## A target density of states near the Fermi level among crystals of three elements

Among 15 crystals of three elements, we look for one with a density of states near the Fermi level of 0.14 states/eV per atom, to within 0.02 states/eV per atom. Calculations use MS2 in GPAW, one candidate per run. Structural relaxation was done beforehand, with rev-vdW-DF2. Here are the candidates with their known mean atomic masses:

\begin{tabular}{lr}
\hline
candidate & mean atomic mass (u) \\
\hline
MoSnTe4 (P2/m) & 120.8 \\
CuSnS2 (P4mm) & 61.6 \\
Si4GeC3 (Pmm2) & 27.6 \\
Cr2Ge2O5 (P-3m1) & 36.6 \\
CuSn3O4 (P4mm) & 60.5 \\
MoSnS4 (P2/m) & 57.1 \\
ZrSi3C4 (Pmm2) & 27.9 \\
TiPtSe4 (P-3m1) & 93.1 \\
B2TeC (P3m1) & 40.3 \\
ZnSnTe2 (P4mm) & 109.8 \\
Te3CS (Cm) & 85.4 \\
Cr2TeSe (P4mm) & 77.6 \\
SiPb2C (P-6m2) & 113.6 \\
Pt2Bi2Te5 (P-3m1) & 160.7 \\
Ga2Ge2S5 (P-3m1) & 49.4 \\
\hline
\end{tabular}

We choose candidates with one rule in mind: in earlier results for crystals of three elements, those with a higher mean atomic mass mostly had a higher density of states near the Fermi level.

1. First up is SiPb2C, which gives 0.65 states/eV per atom.
2. That result is too high, so a crystal with a lower mean atomic mass comes next: Si4GeC3, whose mean atomic mass is 27.6 u. It gives 0.11 states/eV per atom.
3. Drawing a straight line through the two latest results gives a mean atomic mass of about 32.4 u. We take Cr2Ge2O5, at 36.6 u the closest of those left, and get 0.36 states/eV per atom.
4. A straight line through the last two results puts the target at a mean atomic mass of about 28.7 u. Of the remaining candidates, ZrSi3C4 comes closest, with 27.9 u, and gives 0.13 states/eV per atom.

This is the crystal we were looking for, so the search ends here.